**Finding the biaxial strain in the (0001) plane at which MgZn2CdS4 (P3m1) reaches a target volume per atom**

At which biaxial strain in the (0001) plane the volume per atom of MgZn2CdS4 (P3m1) comes to 21.655 Å³, within 0.020 Å³, is settled here by calculations with PBEsol in VASP. Within this work, runs are possible at -0.5, 0, +0.5 and +1 % and at no other settings.

First, 0 % is tried, giving 21.383 Å³.

It is known that stretching a crystal usually gives it more volume. With the present value too low, the next run therefore uses +1 %, which yields 21.648 Å³. The tolerance is satisfied at this point, which concludes the search.